Searching crystals that contain oxygen for a target mean nearest-neighbour distance

We calculate the mean nearest-neighbour distance of 9 crystals that contain oxygen with PBEsol+D3 in SIESTA, one candidate at a time, until one comes within 0.0200 Å of 2.3805 Å. To guide the choice, here is the known mean atomic mass of each candidate.

```
candidate            mean atomic mass (u)
Li2Ag2I2O (I4/mmm)                   71.3
Ca2ZnCl2O2 (I4/mmm)                  35.5
CdO (wurtzite)                       64.2
Ba4As2O (I4/mmm)                    102.2
Cs2PbO3 (Cmc2_1)                     86.8
KBiO3 (R-3)                          59.2
MgZnO2 (Cm)                          30.4
CaCO3 (R-3c)                         20.0
AlAgO2 (I-42d)                       41.7
```

Earlier results for crystals that contain oxygen show that those with a higher mean atomic mass mostly have a larger mean nearest-neighbour distance. This guides which candidate to try next.

Our first calculation is for Ca2ZnCl2O2, with a result of 2.2973 Å. Too low, so we pick a candidate with a higher mean atomic mass. AlAgO2 has 41.7 u and gives 1.9182 Å. The rule of thumb did not hold for AlAgO2, whose result moved away from the target. So mean atomic mass alone does not decide it. We need to go up, so we try Li2Ag2I2O, whose mean atomic mass of 71.3 u is higher. The calculation gives 2.2867 Å. Going by a straight line through the last two points, the target should sit at a mean atomic mass of about 78.8 u. The best match still available is Cs2PbO3, with 86.8 u. Its result is 2.3817 Å. The result lies within the tolerance, which makes this crystal the answer.